Dependence of the volume per atom of NaTaN2 (R-3m) on the biaxial strain in the (11-20) plane

For NaTaN2 (R-3m), the biaxial strain in the (11-20) plane is varied until the calculated volume per atom equals 11.52 Å³ within 0.02 Å³. All runs use PET-OMAD-S in UPET. Calculations are available only at the settings -2.4, -1.6, -0.8 and 0 %.

The search begins at 0 %, where the result is 11.85 Å³.

At this stage the value was too high. It is known that stretching a crystal usually gives it more volume. The search therefore turned to -1.6 %, and the result was 11.53 Å³. This is close enough to the target of 11.52 Å³, and the search stops.